Which of 13 crystals that contain yttrium has an elastic constant C11 of 57 GPa, within 10 GPa? The elastic constant C11 is calculated for one candidate at a time, with PET-OMAD-S in UPET.

The table lists the candidates with their volume per atom. The values come from earlier calculations.

| candidate | volume per atom (Å³) |
|---|---|
| Y4HfN5 (I4/m) | 13.5 |
| Y2InPdGe4 (P4/mmm) | 19.3 |
| YCd (CsCl type) | 25.1 |
| Cs2NaYF6 (Fm-3m) | 18.3 |
| YGa3N4 (Pm-3m) | 11.0 |
| Y6GaPbB2 (P4/mmm) | 24.3 |
| YCu5 (P6/mmm) | 14.3 |
| YInCu2 (Heusler) | 17.5 |
| Y4GaPd4Bi (P4/m) | 21.2 |
| YGa5N6 (P-3m1) | 10.2 |
| Y3ZnTlP4 (P-43m) | 29.0 |
| YIn4N5 (I4/m) | 12.9 |
| NaYO2 (R-3m) | 13.7 |

Earlier results for crystals that contain yttrium suggest a rule. A larger volume per atom mostly comes with a lower elastic constant C11. Candidates were chosen with this in mind. The search begins with YIn4N5, which gives 282 GPa. This exceeds the target. Y6GaPbB2 is chosen next, since its volume per atom of 24.3 Å³ is larger. The result is 129 GPa. This lies above the target. A larger volume per atom is needed. Y3ZnTlP4 has 29.0 Å³ and gives 64 GPa. The crystal meets the condition. The search took three runs.